**Tuning the lattice parameter c of HfTi2TaSi4 (Pmmm) by pressure**

Target: a lattice parameter c of 7.497 Å for HfTi2TaSi4 (Pmmm), within 0.004 Å. Calculations with r2SCAN in VASP search over pressure. Available settings for runs: 0, 4, 8, 12 and 16 GPa, and none in between.

Run one: 0 GPa, with 7.520 Å.

So far the result is too high, and pressure usually shortens the lattice parameters. The search therefore moves to 8 GPa: 7.477 Å.

On a straight line through the last two points, the target lies at about 4.3 GPa. A run at the nearest setting, 4 GPa, gives 7.496 Å.

That meets the target of 7.497 Å within tolerance. The search stops here, after three runs.